The target was a maximum gap near the Fermi level of 5.8 eV, within 0.1 eV, and the candidates were 14 aluminium-doped crystals. I calculated them one at a time with PBE in CP2K.

I started from the distance to the site's neighbours values that earlier calculations had produced for the candidates:

| candidate | crystal structure | defect | mean distance to neighbours (Å) |
|---|---|---|---|
| Si3Ge | Pm | Al-doped, cell of 24 atoms | 2.44 |
| Sc3InN4 | Pmmm | Al-doped, cell of 32 atoms | 2.18 |
| ZrSiC2 | P6_3mc | Al-doped, cell of 32 atoms | 2.08 |
| SnPb2O4 | P4_2/mbc | Al-doped, cell of 28 atoms | 1.99 |
| SnPbTeS | R3m | Al-doped, cell of 28 atoms | 2.40 |
| LuSc2F9 | Cmmm | Al-doped, cell of 24 atoms | 1.87 |
| GeAsSe | – | Al-doped, sheet, cell of 24 atoms | 2.47 |
| Pb3Se2S | Immm | Al-doped, cell of 30 atoms | 2.62 |
| SnS2 | Fd-3m | Al-doped, cell of 24 atoms | 2.47 |
| Si3GeO8 | P2/m | Al-doped, cell of 48 atoms | 1.89 |
| ScZnInO4 | R3m | Al-doped, cell of 28 atoms | 2.04 |
| Si7Ge | P-43m | Al-doped, cell of 64 atoms | 2.43 |
| TiSiC2 | P3m1 | Al-doped, cell of 36 atoms | 2.01 |
| Ge3N4 | P6_3/m | Al-doped, cell of 28 atoms | 1.86 |

For aluminium-doped crystals, a larger distance to the site's neighbours had mostly gone with a smaller maximum gap near the Fermi level in earlier results. I chose candidates with that in mind. First I calculated Al-doped Sc3InN4. Its maximum gap near the Fermi level was 0.7 eV. Since the value was too low, I went for Al-doped LuSc2F9, with a smaller distance to the site's neighbours of 1.87 Å. It came out at 5.9 eV. With 5.9 eV, Al-doped LuSc2F9 met the target, and I stopped there after two runs.